### Searching crystals with the zinc-blende structure for a chosen volume per atom

The task: find, among 10 crystals with the zinc-blende structure, a crystal whose volume per atom equals 28.063 Å³ to within 1.000 Å³. PET-OMat-S calculations in UPET 0.3.1 handle one candidate at a time. The table below lists the known mean atomic mass of each candidate.

```
candidate  mean atomic mass (u)
MgTe                         76
GeC                          42
NiAs                         67
NaI                          75
AgTe                        118
VSi                          40
ZnSe                         72
BN                           12
InBi                        162
GeSn                         96
```

Earlier results on crystals with the zinc-blende structure guide the search. In that group, crystals whose mean atomic mass is higher mostly have a larger volume per atom. The search begins with NaI and obtains 46.007 Å³. The value lies above the target, so the next candidate has a lower mean atomic mass: BN at 12 u, giving 5.941 Å³. A linear estimate from the last two results suggests a mean atomic mass of roughly 47 u. The closest remaining candidate is GeC (42 u), which yields 12.191 Å³. The result falls short of the target. Next comes ZnSe, whose mean atomic mass is higher at 72 u, and it yields 23.636 Å³. The results so far and the search rule put the mean atomic mass of the wanted crystal between 72 u and 75 u. No untried candidate falls in that range, so the search ends without a match. The closest result belongs to ZnSe, with 23.636 Å³.